The aim is to find the biaxial strain in the (001) plane that brings the strain normal to the plane of Ti2CuS4 (spinel) to -1.48 %, within 0.20 %. This is done by a sequence of calculations with r2SCAN in VASP. The settings open to calculation are restricted to -2, -1, +1 and +2 %.

At +1 %, the first run yields -1.08 %.

The value obtained so far is too high. Since a crystal that is stretched in a plane usually gets thinner across it, the next run is made at +2 %, which gives -2.18 %. The search ends without a setting that satisfies the tolerance. The target of -1.48 % is enclosed by the results for +1 % and +2 %, two neighbouring settings, and the smaller deviation is found at +1 %, where the value is -1.08 %. Linear interpolation places the target at about +1.4 %.